This section records a search among 8 crystals of four elements for one with a volume per atom of 28.3 Å³, within 0.1 Å³. Each candidate was calculated in turn with SevenNet-l3i5+D3(BJ) in SevenNet 0.13.0. Below, each candidate is listed with its known mean atomic mass.

```
candidate  structure  mean atomic mass (u)
Al2SiGeO7         Cm                    24
KNaTa2O6      P4/mmm                    52
ScAlCu2O4       C2/m                    33
ZrHfGe2O8      I-4m2                    45
InBPN            R3m                    43
Mg2SiGeO6         Cc                    25
BaSrTi2O6      Fm-3m                    42
ZnCdTeSe        Pmm2                    96
```

For crystals of four elements, earlier results indicate that a higher mean atomic mass mostly goes with a larger volume per atom, and I chose the candidates with this in mind.

A first run for InBPN gives 14.0 Å³. That is too low, so I turned next to a crystal with a higher mean atomic mass: ZnCdTeSe, whose mean atomic mass is 96 u. It gives 28.3 Å³. This is the crystal sought, with a value that matches 28.3 Å³ within the tolerance.